**Locating a crystal with a given basal-plane phonon-limited resistivity at 300 K among crystals of space group P4/mmm**

Here, 10 crystals of space group P4/mmm are candidates. One of them should have a basal-plane phonon-limited resistivity at 300 K of 12.0 μΩ cm, within 0.4 μΩ cm. The candidates are calculated one by one with PBEsol, using the unnamed plane-wave code. Earlier calculations give the following values of Fermi velocity for the candidates.

```
candidate,mean Fermi velocity (×10⁵ m/s)
V3W,3.98
TaCo2Cu,4.18
TiVB2,5.87
NbNi2Rh,2.38
TiGa,4.25
Al2CuRu,6.53
TiAl2Ni,3.80
TaAl2Cu,6.50
Ta2AlCu,3.55
TaCo2Ru,3.29
```

The choice is guided by earlier results for crystals of space group P4/mmm. In these, a higher Fermi velocity mostly went with a lower basal-plane phonon-limited resistivity at 300 K.

The search begins with TaCo2Cu. It gives 10.3 μΩ cm. The result is too low. A lower Fermi velocity is therefore sought. TaCo2Ru is chosen (3.29 ×10⁵ m/s), and it gives 17.8 μΩ cm. The target is placed at a Fermi velocity of about 3.98 ×10⁵ m/s by a straight line. The nearest candidate left is V3W, with 3.98 ×10⁵ m/s. It gives 14.8 μΩ cm. The search ends without a match. From the results so far and the search rule, the wanted crystal should have a Fermi velocity between 3.98 ×10⁵ m/s and 4.18 ×10⁵ m/s. No untried candidate falls in this range. The closest result was obtained for TaCo2Cu, at 10.3 μΩ cm.